**Finding the biaxial strain in the (0001) plane that gives WMoSe2S2 (P-6m2) a chosen minimum direct gap**

Using LDA in Elk, we look for the biaxial strain in the (0001) plane at which WMoSe2S2 (P-6m2) has a minimum direct gap of 1.022 eV, give or take 0.010 eV. The geometries used here come from an earlier relaxation with PBE+D3(BJ). In this workflow the setting can take the values -1, -0.5, 0, +0.5 and +1 % and nothing in between.

The search begins with a run at 0 %, which gives 1.159 eV.

Since the result is too high and a single point says nothing about the direction, we add a run at −1 %, which gives 1.306 eV.

A straight line through the last two runs reaches the target at about +0.93 %. The nearest setting available is +1 %, which gives 1.025 eV.

This meets the target within the tolerance, and the search is complete after three runs.

For reference, all of the runs are collected here in the order they were carried out.

| strain (%) | minimum direct gap (eV) |
|---|---|
| 0 | 1.159 |
| −1 | 1.306 |
| 1 | 1.025 |